### Screening crystals that contain magnesium by elastic constant C13

We search 12 crystals that contain magnesium for an elastic constant C13 of 90 GPa, with a tolerance of 3 GPa, calculating one candidate at a time with PBEsol in the unnamed plane-wave code.

From previous calculations we already know the formation energy of each candidate. These values are collected in the following table.

| candidate | structure | formation energy (eV/atom) |
|---|---|---|
| MgSn2Sb2 | R-3m | -0.128 |
| MgHfF6 | R-3 | -3.706 |
| Mg2TiSiO6 | R3 | -2.903 |
| Mg2SiGeP4 | I-4 | -0.359 |
| Mg2ZnCdO4 | P-4m2 | -1.929 |
| LiMg2InS4 | I-42m | -1.187 |
| MgZn4O5 | I-4m2 | -1.697 |
| MgBeSi2As4 | I-4 | -0.202 |
| MgZn2O3 | P6_3mc | -1.865 |
| Mg2ZnCd2Te5 | R3m | -0.549 |
| Mg2Pt3O8 | P6_3mc | -1.246 |
| MgTe | NiAs type | -0.844 |

To guide the choice, we rely on earlier results for crystals that contain magnesium: where the formation energy is higher, the elastic constant C13 is mostly lower.

The first candidate is Mg2ZnCdO4, whose elastic constant C13 comes out at 110 GPa. To bring the value down, we pick a crystal with a higher formation energy: Mg2Pt3O8, at -1.246 eV/atom. This gives 92 GPa. That matches the target of 90 GPa within the tolerance, and the search is complete after two runs.